## Finding a crystal with a wanted density among crystals that contain selenium

The question is which of 11 crystals that contain selenium has a density of 4.71 g/cm³, within 0.08 g/cm³. We calculate the density with PBE in VASP 6.6.1, one candidate at a time. The mean atomic mass is already known for each candidate and is listed in the table below.

```
candidate   structure  mean atomic mass (u)
Y2ZnSe4        spinel                    80
Co3Si2SeS         R3m                    49
CdSe2            Pa-3                    90
HfSe2          P2_1/c                   112
ZnCd2Te2Se       P3m1                   104
LaGdSeO2         P3m1                    81
NbCu3Se2S2       Cmm2                    63
Zr2HfTiSe8       C222                    87
KAuSeO6          P312                    46
Sn5Te4Se         C2/m                   118
HfTiPb2Se6       Pmm2                   111
```

We let earlier results guide the search. For crystals that contain selenium, those with a higher mean atomic mass have mostly shown a higher density.

We started with Zr2HfTiSe8, which gives 5.49 g/cm³.

Too high. We therefore moved to a lower mean atomic mass and took NbCu3Se2S2, with 63 u. It yields 4.70 g/cm³.

That matches the target of 4.71 g/cm³ within the tolerance, and the search ends after two runs.